The aim was a maximum zone-centre phonon frequency without LO shift of 733.4 cm⁻¹ for Ba2TiSnO6 (Fm-3m), within 3.0 cm⁻¹, by varying the biaxial strain in the (001) plane. Calculations used PBEsol in VASP 6.6.1. Only -2.4, -1.2, 0, +1.2 and +2.4 % are available as settings for the runs.

At 0 %, the result is 750.8 cm⁻¹.

The value exceeds the target. A second run at +1.2 % gives 733.6 cm⁻¹. This is within the tolerance, and the search ends.